### Screening of crystals that contain nickel for a prescribed transverse speed of sound

Sought is the crystal among 12 crystals that contain nickel with a transverse speed of sound of 2.57 km/s, within 0.06 km/s. The transverse speed of sound is calculated one candidate at a time with PET-OMAD-S in UPET 0.3.1.

Values of volume per atom already calculated for the candidates are collected in the following table.

| candidate | structure | volume per atom (Å³) |
|---|---|---|
| Ni4Si5Ge3 | P-43m | 13.850 |
| AlNiCu2 | P2/m | 11.659 |
| LuNi2 | cubic Laves | 14.181 |
| Al2NiRu | Heusler | 12.403 |
| InNi | P6/mmm | 16.813 |
| Sc2NiPdSb2 | P-4m2 | 19.579 |
| NiPt3Si8 | Pm-3m | 15.179 |
| InNiBi | half-Heusler | 21.257 |
| Al2NiOs | P4/mmm | 12.644 |
| LuYNi2Sb2 | P-4m2 | 20.219 |
| ScGaNi2 | Heusler | 13.231 |
| NiPtRu2 | P-6m2 | 13.137 |

Among crystals that contain nickel, a larger volume per atom has mostly been found together with a lower transverse speed of sound in earlier calculations, and the search is guided accordingly. The search starts with InNi, for which 2.33 km/s is obtained. Too low. A smaller volume per atom is chosen next, that of NiPt3Si8 (15.179 Å³), which yields 1.80 km/s. NiPt3Si8 does not follow the rule of thumb, as its result moved away from the target. The volume per atom thus does not account for everything, and the search is continued. Since the value is too low, AlNiCu2 is calculated next for its smaller volume per atom of 11.659 Å³. The result is 2.70 km/s. From a straight line through the two latest results, a volume per atom of about 12.167 Å³ is expected. Of the remaining crystals, Al2NiRu (12.403 Å³) is nearest, giving 3.55 km/s. Contrary to the rule of thumb, Al2NiRu lies further from the target, which shows that the volume per atom alone does not decide. The search goes on. Since the value is too high, LuNi2 is calculated next for its larger volume per atom of 14.181 Å³. The result is 2.24 km/s. A straight line through the last two points meets the target at a volume per atom of about 13.733 Å³. The nearest remaining crystal is Ni4Si5Ge3 (13.850 Å³), which gives 2.59 km/s. With 2.59 km/s, Ni4Si5Ge3 meets the target of 2.57 km/s. In all, six runs were made.